The aim was to find the biaxial strain in the (100) plane at which the strain normal to the plane of InAlSb2 (Pmn2_1) reached -0.73 %, within 0.10 %. This was determined by calculations with SevenNet-l3i5 in SevenNet. The calculations were restricted to -1.5, -0.75, +0.75 and +1.5 %, and no other settings were available.

The first run, at -0.75 %, gave 0.70 %.

The current value was too high, and because a crystal that is stretched in a plane usually gets thinner across it, the search turned to the side this implied. At +0.75 % the result was -0.67 %. As this was within the tolerance, the search stopped at that point.